**Looking among crystals that contain zinc for one with a given formation energy**

The aim is to find, among 12 crystals that contain zinc, a crystal whose formation energy is -1.082 eV/atom to within 0.090 eV/atom. Each candidate is calculated in turn with SevenNet-0 using SevenNet 0.13.0. For each candidate, the volume per atom is known from previous calculations and is shown below.

```
candidate	volume per atom (Å³)
Ba2Ca2LiMg3Zn4 (Pm)	26.846
HfZn3Al2Ga (C2/m)	18.340
ZnAgSbO4 (I-4)	17.113
Mg2ZnCdTe4 (P3m1)	33.714
ZnCd5O6 (P-3m1)	13.063
MgZn4S5 (R3m)	20.780
MgZr4ZnO10 (Amm2)	14.004
Zn3SbAs (Pm-3m)	22.974
Mg3ZnO4 (Pm-3m)	9.788
Zn3Te2Se (Imm2)	27.515
MgZnSiSe4 (C2/m)	24.521
Gd2Zn17 (R-3m)	16.274
```

Earlier results for crystals that contain zinc show that those with a larger volume per atom mostly have a higher formation energy, which helps guide the choice of the next candidate. For the first candidate, Mg3ZnO4, the calculated formation energy is -2.386 eV/atom. The value falls short, so the next choice is HfZn3Al2Ga, whose volume per atom of 18.340 Å³ is larger. Its result is -0.147 eV/atom. A linear estimate from the last two results points to a volume per atom of roughly 14.769 Å³. The nearest remaining crystal is MgZr4ZnO10 (14.004 Å³), and its result is -3.006 eV/atom. From a straight line through the last two points, the target should lie at a volume per atom of around 16.922 Å³. ZnAgSbO4, at 17.113 Å³, is the closest of those left and gives -1.025 eV/atom. Since this meets the target value -1.082 eV/atom, the search is finished.